### Screening of films that contain strontium for a chosen value of the surface energy

I ask which of 13 films that contain strontium has a surface energy of 0.76 J/m², within 0.02 J/m², and calculate the surface energy one candidate at a time with PBE in the unnamed plane-wave code. The mean nearest-neighbour distance of each candidate is known from earlier calculations and is listed in the table below.

```
candidate         crystal structure    film  mean nearest-neighbour distance (Å)
SrAl2GaSi(11-20)              P-3m1   8.4 Å                                 2.66
Sr2Cu6P5(101)                I4/mmm   4.1 Å                                 2.39
Sr2HfRuO6(100)                 I4/m   5.7 Å                                 2.04
SrZrTiPbO6(100)                 I-4   8.6 Å                                 2.06
BaSrPt2Sb6(110)                Amm2   8.0 Å                                 2.81
SrClF(100)                   P4/nmm   6.2 Å                                 2.61
SrRuO3(001)                    Pnma   5.6 Å                                 2.03
SrNb2PbO6(100)                I-42m  11.5 Å                                 2.09
SrMgO2(001)                    Pnma  11.4 Å                                 2.10
SrEuO2(110)                  P4/mmm   7.7 Å                                 2.50
Sr2NiWO6(100)                  I4/m  11.2 Å                                 2.00
Sr2CuO3(001)                   Immm   6.3 Å                                 2.16
Sr2ZrHfO6(100)                 I4/m  11.6 Å                                 2.13
```

For films that contain strontium, earlier results indicate that the surface energy is mostly lower where the mean nearest-neighbour distance is larger. This guides my choice. I begin with BaSrPt2Sb6(110) and find a surface energy of 0.30 J/m². Too low. A crystal with a smaller mean nearest-neighbour distance comes next, namely Sr2Cu6P5(101) at 2.39 Å, which gives 0.76 J/m². This crystal matches the target of 0.76 J/m² within the tolerance, so it is the one I was looking for. The search took two runs.